The task was to find which of 9 point defects in crystals that contain tungsten had a change in volume per atom of −0.933 %, within 0.100 %. The change in volume per atom was calculated with rev-vdW-DF2 in VASP 6.6.1 for one candidate at a time. Earlier calculations had given the distance to the site's neighbours for every candidate. The values were as follows.

| candidate | crystal structure | defect | mean distance to neighbours (Å) |
|---|---|---|---|
| WMoS4 | Pmma | N-doped, cell of 24 atoms | 2.01 |
| WS2 | P6_3/mmc | Br-doped, cell of 24 atoms | 2.65 |
| W2Te3S | Pm | 25% Sb | 2.67 |
| W4Te7Se | Pm | Mo-doped, cell of 24 atoms | 2.68 |
| WMoTeSe3 | P-3m1 | 16.7% In | 2.85 |
| WMoSe4 | P-6m2 | As-doped, cell of 24 atoms | 2.54 |
| WMoTe2S2 | P3m1 | As-doped, cell of 24 atoms | 2.54 |
| ReW2MoSe8 | Pmm2 | As-doped, cell of 24 atoms | 2.56 |
| WSeS | P-6m2 | Cl-doped, cell of 24 atoms | 2.55 |

Previous results for point defects in crystals that contain tungsten pointed to a larger change in volume per atom in those with a larger distance to the site's neighbours, and this served as the guide for the search. The search began with W2Te3S with 25% Sb. Its change in volume per atom was calculated as 2.296 %. With the result too high, we chose N-doped WMoS4, whose distance to the site's neighbours of 2.01 Å was smaller. Its calculation gave −1.430 %. The result was below the target, and we moved to a larger distance to the site's neighbours with As-doped WMoSe4 (2.54 Å), which gave −0.885 %. This crystal met the requirement, and no further candidates were checked.